Selecting from crystals of space group I4mm by maximum zone-centre phonon frequency without LO shift

Among 8 crystals of space group I4mm, one with a maximum zone-centre phonon frequency without LO shift of 304.0 cm⁻¹, within 30.0 cm⁻¹, is sought. Candidates are calculated one at a time with PET-OMAD-S in UPET 0.3.1.

For each candidate, the mean nearest-neighbour distance is known from earlier calculations:

\begin{tabular}{lr}
\hline
candidate & mean nearest-neighbour distance (Å) \\
\hline
WSiSe5 & 2.4082 \\
HfWO5 & 1.8667 \\
Hf2TiNb2N5 & 2.1608 \\
NaYZnN2 & 1.9965 \\
SrMg2AlIn & 2.9161 \\
TiWO5 & 1.8486 \\
ZrWO5 & 1.8712 \\
YAlInSb3 & 2.9060 \\
\hline
\end{tabular}

Earlier results for crystals of space group I4mm show that those with a larger mean nearest-neighbour distance mostly have lower values of maximum zone-centre phonon frequency without LO shift. This guides the choice. Calculated first, NaYZnN2 gives 792.2 cm⁻¹. This is more than the target, which points toward a larger mean nearest-neighbour distance. WSiSe5, with 2.4082 Å, gives 285.4 cm⁻¹. The search therefore ends here with the crystal sought.